## Finding the pressure at which Al2GaInO6 (R3) reaches a target lattice parameter c

At which pressure does the lattice parameter c of Al2GaInO6 (R3) reach 13.416 Å, within 0.008 Å? This question is answered by calculations with PBEsol in VASP 6.6.1. Only the settings 0, 2, 4 and 6 GPa can be used in the calculations.

We begin at 4 GPa and obtain 13.314 Å. The value obtained so far is too low. Since pressure usually shortens the lattice parameters, the next run uses 2 GPa, which gives 13.365 Å. The last two runs suggest, by a linear estimate, a setting of about 0.0 GPa. The closest one available is 0 GPa, and it yields 13.418 Å. This result lies within the tolerance of the target, and the search ends here.